To answer at which share of As replaced by Sb the density of GaAl3As4 (Amm2) reaches 4.081 g/cm³ within 0.020 g/cm³, runs with PBEsol in VASP are carried out. Within this work, runs are possible at 0, 25, 50, 75 and 100 % and at no other settings.

With 50 % as the first setting, the result is 4.359 g/cm³.

One run does not reveal in which direction a lower value lies, so a second run is made at 25 %. The result is 4.223 g/cm³.

The last step went the right way but not far enough, so the next run is at 0 %, further on. It gives 4.087 g/cm³.

This is within the tolerance, so the search ends here.